# Which of the crystals of space group R-3 has the required mean nearest-neighbour distance

Which of 15 crystals of space group R-3 has a mean nearest-neighbour distance of 2.34 Å, within 0.03 Å? We calculated the mean nearest-neighbour distance for one candidate at a time with PBEsol in Quantum ESPRESSO 7.5.

The table lists the known mean atomic mass of every candidate.

| candidate | mean atomic mass (u) |
|---|---|
| Li8PbO6 | 23.9 |
| ZnCoO3 | 34.5 |
| CaCdC2O6 | 27.3 |
| Li2VSbO6 | 28.3 |
| SnPb6S7 | 113.3 |
| MgSnO3 | 38.2 |
| Li2NbSbO6 | 32.5 |
| Hf2ZnHgO6 | 71.9 |
| CoNiSe3 | 70.9 |
| Li2TaSbO6 | 41.3 |
| Mg3FeS8 | 32.1 |
| InTlB2O6 | 43.7 |
| VAlO3 | 25.2 |
| KNbO3 | 36.0 |
| Al3GaO6 | 24.7 |

Going by earlier results for crystals of space group R-3, candidates with a higher mean atomic mass should mostly have a larger mean nearest-neighbour distance, so the choice is made on that basis. For ZnCoO3, the first candidate, the mean nearest-neighbour distance is 1.88 Å. That is too low, so next is a crystal with a higher mean atomic mass: CoNiSe3, at 70.9 u. It gives 2.33 Å. That identifies the crystal sought, and no further candidates are needed.